# Searching films with (001) faces that contain oxygen for a crystal with a given electron affinity

The search covers 16 films with (001) faces that contain oxygen and stops at one whose electron affinity is 4.73 eV, within 0.10 eV. Calculations use LDA in CP2K, one candidate per run. Before these calculations, all structures had been relaxed with PBE.

Earlier calculations give the band gap of each candidate, listed below.

```
candidate,crystal structure,film,band gap (eV)
ScGaO3(001),C2/m,17.6 Å,2.34
Al2O3(001),C2/m,16.5 Å,2.65
MgZnO2(001),I4_1/amd,6.5 Å,1.12
GaInO3(001),C2/m,17.9 Å,0.35
NaVO3(001),C2/c,5.6 Å,3.05
La2SO6(001),C2/c,16.1 Å,4.05
MgSiO3(001),C2/m,22.2 Å,2.43
Mg2ZnO3(001),Immm,18.2 Å,1.28
ScAlO3(001),C2/m,12.8 Å,3.70
MgTiO3(001),C2/m,11.8 Å,2.28
TiO2(001),I4_1/amd,4.9 Å,1.63
MgGeO3(001),C2/m,11.8 Å,2.21
ZrO2(001),I4_1/amd,13.5 Å,2.91
PbSeO3(001),P2_1/m,12.8 Å,3.11
KIO4(001),I4_1/a,13.0 Å,2.55
MgTi2O5(001),Cmcm,5.1 Å,2.60
```

In films with (001) faces that contain oxygen, the electron affinity is mostly smaller when the band gap is larger, as earlier results show. The search uses this trend to pick candidates.

For MgSiO3(001), the first candidate, the result is 3.97 eV. Too low. The next candidate, TiO2(001), has a smaller band gap of 1.63 eV and gives 4.78 eV. The result is close enough to the target, and the search stops at this crystal.